We look for a crystal with a minimum optical phonon frequency of 43 cm⁻¹, allowing 3 cm⁻¹. There are 11 candidates, all crystals of space group Imm2. The calculations use PBEsol in VASP, one candidate at a time.

The bulk modulus of every candidate is known from earlier calculations. Here they are.

| candidate | bulk modulus (GPa) |
|---|---|
| Al3In2P5 | 78 |
| Mg4CdSe4S | 51 |
| ZnCd4Se2S3 | 60 |
| Al3AsP2 | 82 |
| Ga2In3AsP4 | 70 |
| Al3In2As5 | 65 |
| Hg5TeSe2S2 | 52 |
| Cd2HgS3 | 61 |
| Ga3Sb2P | 61 |
| VMoN2 | 372 |
| Si9Pb | 82 |

For crystals of space group Imm2, those with a higher bulk modulus mostly have a higher minimum optical phonon frequency. This guides the choice.

Start with Al3In2P5. The result is 64 cm⁻¹.

Above the target. The next candidate, Mg4CdSe4S, has a lower bulk modulus of 51 GPa. It gives 43 cm⁻¹.

The result meets 43 cm⁻¹. This is the crystal we sought, found after two runs.